Which of the crystals of three elements has the wanted bulk modulus

Which of 11 crystals of three elements has a bulk modulus of 165.8 GPa, within 6.0 GPa? The bulk modulus is calculated for one candidate at a time, with PET-OMat-S in UPET 0.3.1.

Earlier calculations give the mean nearest-neighbour distance of each candidate. The table lists these values.

| candidate | mean nearest-neighbour distance (Å) |
|---|---|
| KTlO2 (Fd-3m) | 2.5912 |
| WMoN2 (Cm) | 2.1802 |
| FePd4Pt3 (I4/mmm) | 2.7716 |
| YSc7N8 (P4/mmm) | 2.2384 |
| ThCoPb (P-62m) | 2.8991 |
| Al3Rh2Ru (P4/mmm) | 2.5789 |
| Li2MgBi (P4/mmm) | 3.1043 |
| Ta3NbAl8 (P3m1) | 2.6692 |
| ScAlBi2 (R3m) | 2.8208 |
| Zr3HfCu2 (P2/m) | 2.8330 |
| AlCo2Pt (I4/mmm) | 2.5840 |

Earlier results for crystals of three elements show a trend. Those with a larger mean nearest-neighbour distance mostly have a lower bulk modulus. We use this to guide the choice.

For WMoN2, the first candidate, the calculated bulk modulus is 350.8 GPa.

The result is above the target. The next choice is FePd4Pt3, with a larger mean nearest-neighbour distance of 2.7716 Å. It gives 163.8 GPa.

This crystal is the one we looked for. The search ends here.